The aim is to find the biaxial strain in the (001) plane that brings the minimum direct gap of HfGeO4 (Cmmm) to 3.601 eV, within a tolerance of 0.006 eV. The calculations are carried out with HSE06@PBE in GPAW. Prior to these calculations, all structures had been relaxed using LDA. The accessible settings are limited to -1, 0, +1 and +2 %, and the answer is therefore confined to these values.

The series began at 0 %, with a result of 3.559 eV.

As the value is too low and the direction is not yet known, a second point was calculated at +2 %. The result was 3.472 eV.

According to a linear estimate based on the last two runs, the target lies at about -1.0 %. The nearest possible setting is -1 %, and it gave 3.601 eV.

The target is thus met within the tolerance, and the search concludes.